# Searching among crystals of three elements for a target volume per atom

We have 9 crystals of three elements and want one with a volume per atom of 21.21 Å³, give or take 0.50 Å³. The volume per atom is obtained from PBEsol+D3 calculations in SIESTA, for one candidate after another.

For each candidate the mean atomic mass is known in advance, as shown in the following table.

| candidate | mean atomic mass (u) |
|---|---|
| Si2PbC3 (P3m1) | 49.90 |
| Ca3SnO (Pm-3m) | 50.99 |
| Cd2HgS3 (I-4m2) | 86.93 |
| AlCuSe2 (R-3m) | 62.12 |
| Ga3P2N (Cc) | 47.52 |
| Hg4Te3S (Pmm2) | 152.15 |
| AlCuO2 (P6_3/mmc) | 30.63 |
| AlTlSe2 (I4/mcm) | 97.33 |
| Cd2SeS (P-4m2) | 83.96 |

Among crystals of three elements, a higher mean atomic mass has mostly gone together with a larger volume per atom in earlier results, and we use this to choose.

The first candidate is Si2PbC3, with a volume per atom of 12.80 Å³. To bring the value up, we pick AlTlSe2, whose mean atomic mass of 97.33 u is higher. This yields 25.07 Å³. The linear estimate from the last two results places the target near a mean atomic mass of 82.41 u. The closest remaining candidate is Cd2SeS, at 83.96 u, which yields 25.86 Å³. This is a step in the wrong direction: Cd2SeS departs from the target despite the rule of thumb. So the mean atomic mass does not decide everything, and we carry on. To bring the value down, we pick AlCuSe2, whose mean atomic mass of 62.12 u is lower. This yields 21.40 Å³. The search is therefore over: this crystal meets the requirement.